Determination of the biaxial strain in the (001) plane giving a set mean nearest-neighbour distance for SnO2 (rutile)

For SnO2 (rutile), which biaxial strain in the (001) plane gives a mean nearest-neighbour distance of 1.9812 Å within 0.0040 Å? Calculations with rigid-ion Morse in LAMMPS 22 Jul 2025 decide. The admissible settings are -3, -1.5, 0, +1.5 and +3 %, and no others.

At -1.5 %, the first run gives 2.0097 Å.

It is known that stretching a crystal usually moves its atoms apart. With the value too high, the search moves to -3 %, which gives 1.9819 Å. That meets the target of 1.9812 Å within the tolerance, so no further run is needed.